## Locating the shear strain between [11-20] and [1-100] at which Mo4Te3SeS4 (P3m1) reaches the wanted mean nearest-neighbour distance

At which shear strain between [11-20] and [1-100] does the mean nearest-neighbour distance of Mo4Te3SeS4 (P3m1) come to 2.5098 Å, within 0.0008 Å? We answer this with PBE+D3(BJ) runs in GPAW. We can run the calculations only at 0, +1.5, +3 and +4.5 %.

We begin with +4.5 %, which yields 2.5047 Å. At the extreme setting tried first, the value is too low, so only one direction is open. The next run takes +1.5 % and returns 2.5151 Å. From the last two runs a straight line gives roughly +3.0 %. We take +3 % as the nearest setting. Result: 2.5098 Å. This meets the target of 2.5098 Å, so no further runs are needed.